## Which biaxial strain in the (001) plane gives FeAs (Pnma) the right strain normal to the plane

At which biaxial strain in the (001) plane does FeAs (Pnma) reach a strain normal to the plane of -1.302 %, within 0.100 %? We answer that by running PBEsol calculations in VASP 6.6.1. Keep in mind that the choices are -1.6, -0.8, +0.8 and +1.6 %. We can't do a run at any other setting.

The first run, at -1.6 %, gives 1.363 %.

We know that a crystal that is stretched in a plane usually gets thinner across it. With the current value too high, the sensible next step is -0.8 %, and that gives 0.659 %.

If you draw a straight line through the last two points, it reaches the target near +1.43 %. So we go to +1.6 %, the closest available, and get -1.252 %.

So we're within the tolerance, and that ends the search.